### The density of HfTaNb2Si4 (Pmmm) as a function of pressure

Calculations with PBE, done in VASP, are used to find the pressure at which the density of HfTaNb2Si4 (Pmmm) comes to 9.32 g/cm³, within a tolerance of 0.05 g/cm³. For reference, the available settings are 0, 5, 10 and 20 GPa, and no others.

A first run is made at 0 GPa. The result is 8.39 g/cm³.

The value so far is too low. Since pressure raises the density, the next run moves to 10 GPa, which gives 8.89 g/cm³.

The last two points define a straight line that meets the target at about 18.6 GPa. At 20 GPa, the closest available setting, the value is 9.32 g/cm³.

The result meets the target within the tolerance, which ends the search after three runs.

For reference, the runs above are collected below in the order they were made.

| pressure (GPa) | density (g/cm³) |
|---|---|
| 0 | 8.39 |
| 10 | 8.89 |
| 20 | 9.32 |